Which of 15 crystals that contain lithium reaches a formation energy of -2.84 eV/atom, within 0.10 eV/atom? To answer this, the formation energy is computed with PBEsol in VASP for one candidate at a time.

As a starting point, the workflow draws on earlier calculations of the volume per atom, listed here for every candidate.

| candidate | structure | volume per atom (Å³) |
|---|---|---|
| LiTaO3 | R-3c | 10.63 |
| LiSbS2 | Pmmm | 21.97 |
| Li2GeN2 | I4/mmm | 14.34 |
| LiCoSeO | R3m | 12.36 |
| LiYInP2 | Pmmm | 18.59 |
| KLiNb2O6 | R32 | 11.90 |
| LiAg3S2 | Ibam | 20.68 |
| LiAlF4 | Cmmm | 9.89 |
| LiMg2Ag3 | P-3m1 | 16.94 |
| Li2AgHF2 | P-3m1 | 9.93 |
| LiVNCl | P-6m2 | 11.71 |
| NaLiO4 | P2/m | 10.78 |
| Li2H2SO | Pm | 10.69 |
| KLiMoO4 | Cm | 16.78 |
| SrLiAlIn2P4 | P-42m | 24.45 |

Since, among crystals that contain lithium, the formation energy has mostly been higher where the volume per atom is larger, the workflow takes this into account when choosing the next candidate.

The search starts with Li2H2SO, and the calculation gives -1.11 eV/atom. This is too high, so the next candidate should have a smaller volume per atom. The choice is LiAlF4, whose volume per atom is 9.89 Å³, and it gives -3.37 eV/atom. Since the result lies below the target, a crystal with a larger volume per atom is taken next: LiTaO3, at 10.63 Å³, which gives -2.78 eV/atom. With this value the crystal meets the requirement, and no further candidates need to be calculated.